At which biaxial strain in the (001) plane does Al8Cu3Pt (C222) reach a strain normal to the plane of −0.89 %, within 0.20 %? This is answered with PET-OMat-S calculations in UPET. Only the settings -1.5, -0.75, +0.75 and +1.5 % are available for calculation.

The first run, at +1.5 %, gives −1.66 %. The last result was too low. The relevant physical fact is that a crystal that is stretched in a plane usually gets thinner across it. Accordingly, −0.75 % was chosen next. This run gave 0.90 %. The last two runs, joined by a straight line, point to about +0.82 %. The closest available setting, +0.75 %, gives −0.79 %. This result matches the target of −0.89 % within the tolerance. The search ends here, after three runs.